Determination of the strain along [001] under uniaxial stress at which Sn (I4_1/amd) attains a target Fermi velocity

It was to be determined at which strain along [001] under uniaxial stress the Fermi velocity of Sn (I4_1/amd) comes to 14.47 ×10⁵ m/s within 0.01 ×10⁵ m/s. Calculations were performed with the unnamed plane-wave code at the HSE06 level. Runs are available at -1, -0.5, 0, +0.5 and +1 % only.

The first run, at 0 %, gave 14.38 ×10⁵ m/s. The first value lies below the target. To establish which way to proceed, a second run was carried out at +1 %. The result was 14.27 ×10⁵ m/s. According to a straight line through the last two runs, the target lies at about -0.82 %. The closest setting available, -1 %, gave 14.46 ×10⁵ m/s. The target of 14.47 ×10⁵ m/s is thus met within the tolerance, and the search is ended after three runs.